A target mean nearest-neighbour distance among crystals that contain arsenic

The task is to find, among 13 crystals that contain arsenic, one with a mean nearest-neighbour distance of 2.56 Å, give or take 0.01 Å. Each candidate is calculated in turn with SevenNet-l3i5+D3(BJ) in SevenNet.

Before any calculation, the mean atomic mass of every candidate is at hand:

| candidate | mean atomic mass (u) |
|---|---|
| CdSiAs2 (I-42d) | 73 |
| CdSnAs2 (I-42d) | 95 |
| SnPbAs2 (R3m) | 119 |
| CaLiGaAs2 (P3m1) | 53 |
| AlIn2As3 (P3m1) | 80 |
| AlAsO4 (P3_121) | 28 |
| BiAsTeSe2 (R3m) | 114 |
| CaMg2As2 (P-3m1) | 48 |
| Cd2AsCl (R3m) | 84 |
| Ga2InSb2As (I-4m2) | 95 |
| Al4SbAs2P (Amm2) | 51 |
| Cd2AsBr (R3m) | 95 |
| Al4As3P (P3m1) | 45 |

Earlier results for crystals that contain arsenic show a pattern. Those with a higher mean atomic mass mostly have a larger mean nearest-neighbour distance. That helps steer the search.

The first calculation is for Cd2AsCl. It yields 2.60 Å.

The result is too high. The next pick is AlIn2As3, with a lower mean atomic mass of 80 u. It returns 2.55 Å.

That result is close enough to the target of 2.56 Å. The search ends with this crystal.